**Matching a chosen ionisation energy within films that contain gallium**

Runs with PBEsol in GPAW 26.7.0 are made on 10 films that contain gallium, one candidate at a time, to find one with an ionisation energy of 4.863 eV to within 0.030 eV. The geometries used here come from an earlier relaxation with PBE. From earlier work, the band gap of each candidate is as follows.

```
candidate          crystal structure                    film  band gap (eV)
ScGaN2(10-10)                   R-3m                   3.6 Å            0.6
AlGaIn2P4(11-20)                P3m1                  10.1 Å            1.5
Ga2AsP(11-20)                   P3m1                   5.9 Å            0.9
AlGa2P3(11-20)                  P3m1                   7.8 Å            1.3
Al2GaInP4(010)                    Cm                   9.9 Å            1.1
Al3Ga2As3P2(100)                Imm2                   8.0 Å            1.2
AlGaPN(11-20)                    R3m                   3.5 Å            2.4
GaAs(110)                zinc blende                  16.3 Å            0.7
GaP(11-20)                         –   8 Å, P at the surface            1.7
Al10Ga5As9P6(100)                  –  10 Å, P at the surface            0.8
```

Previous results suggest that, for films that contain gallium, the ionisation energy is mostly higher where the band gap is larger. Candidates are picked with this in mind.

Starting with GaP(11-20): 5.590 eV.

As the result is above the target, the next candidate should have a smaller band gap. Al10Ga5As9P6(100), at 0.8 eV, comes out at 5.350 eV.

Too high. Moving to a smaller band gap, we try ScGaN2(10-10) (0.6 eV), which gives 4.341 eV.

A straight line through the last two results puts the target at a band gap of about 0.7 eV. Of those left, GaAs(110) (0.7 eV) is nearest, and it gives 4.859 eV.

This crystal meets the target of 4.863 eV, so no further candidates need checking.